Finding a crystal with a given degree of spin polarisation near the Fermi level among crystals that contain vanadium

The target is a degree of spin polarisation near the Fermi level of 102 %, with a tolerance of 3 %. There are 14 crystals that contain vanadium to choose from. We calculate them one at a time, with LDA in SIESTA. For each candidate, the volume per atom has been calculated before. These values are collected below.

| candidate | volume per atom (Å³) |
|---|---|
| V3Se4 (C2/m) | 17.14 |
| VSnO2 (R-3m) | 13.08 |
| NbVTeS3 (P3m1) | 19.07 |
| Ca2VSbO6 (I4/m) | 11.51 |
| VFeO4 (Cmmm) | 8.87 |
| VMoTeSe3 (P3m1) | 20.32 |
| VPt2Te6 (C2/m) | 24.56 |
| VO2 (fluorite) | 8.45 |
| VMoSeS3 (P3m1) | 17.18 |
| VSbTe4 (P-6m2) | 26.27 |
| VPt2S6 (C2/m) | 16.73 |
| NbVO4 (I-4m2) | 11.63 |
| VO2 (P4_2/mnm) | 9.38 |
| V3S4 (C2/m) | 14.35 |

Earlier results for crystals that contain vanadium show a trend. Those with a larger volume per atom mostly have a lower degree of spin polarisation near the Fermi level. We use this to guide our choice. Our first choice is VO2 (P4_2/mnm). For it we obtain 45 %. The value lies below the target. The next candidate should have a smaller volume per atom. VO2 (fluorite) has 8.45 Å³, and it gives 100 %. Here we have found the crystal we were looking for. No more candidates need checking.